# Finding the biaxial strain in the (001) plane at which NbGa3 (I4/mmm) reaches a target density

At which biaxial strain in the (001) plane does the density of NbGa3 (I4/mmm) reach 8.419 g/cm³, within 0.020 g/cm³? Calculations with LDA in GPAW answer this. Calculations can be done at -1.5, -0.75, 0, +0.75 and +1.5 % and at no other setting.

Starting at +0.75 %, the result is 8.214 g/cm³. It is known that stretching a crystal usually lowers its density. With the current value too low, the search continues at 0 %, which yields 8.310 g/cm³. The last two runs, joined by a straight line, point to about -0.85 %. At -0.75 %, the nearest setting available, the result is 8.408 g/cm³. The result lies close enough to 8.419 g/cm³, so the search stops after three runs.